Target band gap among crystals of space group Immm that contain chlorine

I look among 10 crystals of space group Immm that contain chlorine for one with a band gap of 6.4 eV within 0.2 eV, calculating each candidate in turn with HSE06@PBE in GPAW. Before these calculations, the structures were relaxed with PBEsol. The mean atomic mass of each candidate is already known and is listed below.

\begin{tabular}{lr}
\hline
candidate & mean atomic mass (u) \\
\hline
Li5BrCl4 & 25.64 \\
Rb5Br2Cl3 & 69.35 \\
K4NaCl5 & 35.66 \\
Ag5Br2Cl3 & 80.55 \\
Ag5I2Cl3 & 89.95 \\
Li3BrCl2 & 28.60 \\
K3Na2Cl5 & 34.05 \\
K5Br2Cl3 & 46.16 \\
Na5Br2Cl3 & 38.11 \\
Na3BrCl2 & 36.63 \\
\hline
\end{tabular}

Earlier results for crystals of space group Immm that contain chlorine show that those with a higher mean atomic mass mostly have a smaller band gap. I used this to choose among the candidates.

I start with Ag5Br2Cl3, whose band gap comes out at 2.1 eV. That is too low, so I take a crystal with a lower mean atomic mass next: Li5BrCl4, with 25.64 u. It gives 6.9 eV. A linear estimate gives a mean atomic mass of about 31.36 u. The nearest remaining candidate is K3Na2Cl5 with 34.05 u, and its result is 6.4 eV. This is the crystal I was looking for.